The aim is to find the pressure at which the Fermi velocity of ZnSiN2 (P-6m2) equals 4.010 ×10⁵ m/s to within 0.020 ×10⁵ m/s. I use PBE calculations carried out with CP2K. The structures used here had been relaxed beforehand with rev-vdW-DF2, a different method. Calculations were feasible at 0, 2, 4 and 8 GPa and at no other setting.

I start at 0 GPa and obtain 3.543 ×10⁵ m/s.

I began at an extreme of the setting range and obtained a value below the target. That left settings on one side only, and I continued with 4 GPa, which yielded 3.792 ×10⁵ m/s.

The last two runs, joined by a straight line, put the target at roughly 7.5 GPa. At 8 GPa, the nearest available setting, I find 3.999 ×10⁵ m/s.

This is close enough to 4.010 ×10⁵ m/s to meet the tolerance, and I stopped there.

The table below lists all runs described above, in the order in which I performed them.

| pressure (GPa) | mean Fermi velocity (×10⁵ m/s) |
|---|---|
| 0 | 3.543 |
| 4 | 3.792 |
| 8 | 3.999 |